### Finding the strain along [0001] under uniaxial stress at which AgBiSe2 (R-3m) reaches a target density

At what strain along [0001] under uniaxial stress does AgBiSe2 (R-3m) reach a density of 7.76 g/cm³, within 0.01 g/cm³? Calculations with PBE in ABINIT 10.8.3 can answer that, as follows. The set of settings is fixed at -1.5, 0, +1.5 and +3 %, and runs outside that set are not possible.

At 0 % the result is 7.80 g/cm³. So far the result is too high, and because stretching a crystal usually lowers its density, the search moves to +1.5 %. That run gives 7.76 g/cm³. This result is close enough to 7.76 g/cm³, and the search ends after two runs.